We look for the strain along [100] under uniaxial stress that gives Pd4SiGe3 (I4mm) a volume per atom of 15.682 Å³, within 0.010 Å³. Each run is a PBE calculation in Quantum ESPRESSO. Runs were possible at a fixed set of settings only. These were -2.4, -1.6, -0.8 and 0 %.

At -2.4 %, the calculation gives 15.544 Å³. It is known that stretching a crystal usually gives it more volume. With the value too low, the search turns to -1.6 %. The result there is 15.608 Å³. Draw a straight line through the last two points. It reaches the target near -0.68 %. At -0.8 %, the nearest option, the result is 15.676 Å³. That meets the target of 15.682 Å³, so the search is over.